Finding the biaxial strain in the (110) plane that gives AlAs (zinc blende) a chosen bulk modulus

For AlAs (zinc blende), the bulk modulus should reach 80.89 GPa, within 0.40 GPa. The biaxial strain in the (110) plane needed is found with PBEsol in Quantum ESPRESSO. The choice is limited to -2.4, -1.6, -0.8 and 0 %, since runs are possible only there.

At -1.6 %, the first run gives 78.73 GPa. A second run is needed to find the direction, as the value is too low. At -2.4 % it gives 80.84 GPa. The result is within the tolerance, and no further run is needed.